The question is at which share of In replaced by Al the density of GaIn2As3 (Imm2) reaches 5.0 g/cm³, within 0.1 g/cm³. I answered it with PBEsol calculations in GPAW. Keep in mind that I can only compute at 0, 25, 50, 75 and 100 %.

First I tried 0 %. That gives 5.5 g/cm³. With the first run placed at one end of the range of settings and its result too high, all remaining candidates lie on a single side. Among them, 25 % comes next, and it gives 5.2 g/cm³.

A straight line through the last two runs reaches the target at about 42 %. The nearest setting I can use is 50 %, which gives 4.9 g/cm³. Since this is within the tolerance, I ended the search here.